## Choice of pressure for a target band gap in Si3N4 (I-43d)

At what pressure does Si3N4 (I-43d) have a band gap of 6.313 eV, to within 0.004 eV? I find out with calculations in GPAW 26.7.0, using PBE0@PBE. The structures used here had been relaxed beforehand with PBEsol, not with the method of the calculations themselves. I can only run calculations at the following settings: 0, 4, 8, 12 and 16 GPa.

A first calculation at 0 GPa yields 6.242 eV. The first run used a setting at one end of the available range, and its result was too low. Only the settings on one side of it are left, so I run 8 GPa next. It gives 6.294 eV.

From the last two runs, a straight line points to about 10.9 GPa. At 12 GPa, the nearest available setting, the result is 6.314 eV. This result lies close enough to 6.313 eV, and the search ends after three runs.